### Finding the biaxial strain in the (001) plane that gives HfV2MoN4 (P2/m) a target volume per atom

Problem: find the biaxial strain in the (001) plane for which the volume per atom of HfV2MoN4 (P2/m) is 9.609 Å³, within 0.020 Å³. Method: calculations with SevenNet-l3i5, carried out in SevenNet. Only the settings -2.4, -1.6, -0.8 and 0 % are available for the runs, so the answer has to be one of these.

The first run, at -0.8 %, gives 9.856 Å³. It is known that stretching a crystal usually gives it more volume. Since the value so far is too high, this points the search toward -2.4 %, and that setting gives 9.614 Å³. This is within the tolerance of the target, so the search ends here.